We need the pressure that brings the density of ZrHf3N4 (Cmmm) to 12.12 g/cm³, within 0.02 g/cm³. Runs are made with PET-MAD-S 1.6 in UPET. The calculations cover 0, 1.5, 3 and 6 GPa. No other settings are available.

First run, at 0 GPa: 12.05 g/cm³. The last result was too low. The next step follows because pressure raises the density. It is 3 GPa, which gives 12.21 g/cm³. The last two points, joined by a straight line, hit the target near 1.3 GPa. Next run: 1.5 GPa. Result: 12.13 g/cm³. The result is close enough to 12.12 g/cm³. The search ends here, after three runs.